**Finding the biaxial strain in the (0001) plane that gives Si3N4 (P31c) the wanted volume per atom**

Goal: the biaxial strain in the (0001) plane that brings the volume per atom of Si3N4 (P31c) to 10.357 Å³, within 0.020 Å³. Each run is a calculation with MACE-MPA-0 in MACE 0.3.16. The calculations can be set up at -2.25, -1.5, -0.75 and 0 %, and at no other settings.

The first run, at −2.25 %, gives 10.310 Å³.

The value so far is too low. Since stretching a crystal usually gives it more volume, the next run moves to −1.5 %, which gives 10.418 Å³.

No setting reaches the target of 10.357 Å³ within the tolerance. The neighbouring settings −2.25 % and −1.5 % give results on either side of it, but neither is close enough. The closest is −2.25 %, with 10.310 Å³. A straight line between the two results reaches the target at about −1.92 %.